Searching crystals with the rock-salt structure for a wanted elastic constant C44

The target was an elastic constant C44 of 34.4 GPa, within 8.0 GPa. The candidates were 13 crystals with the rock-salt structure. I calculated one at a time, with PET-MAD-S 1.6 in UPET. Below is what earlier calculations give for the mean nearest-neighbour distance of each candidate.

```
candidate  mean nearest-neighbour distance (Å)
YSb                                      3.101
YP                                       2.844
SnSe                                     3.015
GaN                                      2.110
YAs                                      2.910
GaP                                      2.556
InS                                      2.818
PbTe                                     3.276
YN                                       2.454
InTe                                     3.118
InC                                      2.393
GeC                                      2.168
LaP                                      3.013
```

The choice follows a trend seen for crystals with the rock-salt structure: where the mean nearest-neighbour distance is larger, the elastic constant C44 is mostly lower.

First up was InTe. The result was 10.7 GPa.

The result was below the target. So I went to a smaller mean nearest-neighbour distance and chose LaP (3.013 Å). That gave 34.7 GPa.

That matches 34.4 GPa within the tolerance. This is the one. It took two runs.